The aim is to find the biaxial strain in the (0001) plane at which Li4PCl (R-3m) attains a minimum direct gap of 1.368 eV, to within 0.006 eV. Calculations with HSE06@PBE in GPAW 26.7.0 provide the answer. The structures we use had previously been relaxed with a different method, PBEsol. We restrict the runs to -4.5, -3, -1.5 and 0 %, and no intermediate settings are computed.

We begin at 0 % and obtain 1.476 eV.

With the first run at the edge of the range and its value too high, every remaining candidate lies on one side. The search turns to −1.5 % and obtains 1.451 eV.

The last step helps but does not reach the target. Moving on to −3 % yields 1.416 eV.

Drawing a straight line through the two latest results puts the target near −5.1 %. At −4.5 %, the closest setting on offer, the result is 1.364 eV.

The value now falls within the tolerance, which ends the search after four runs.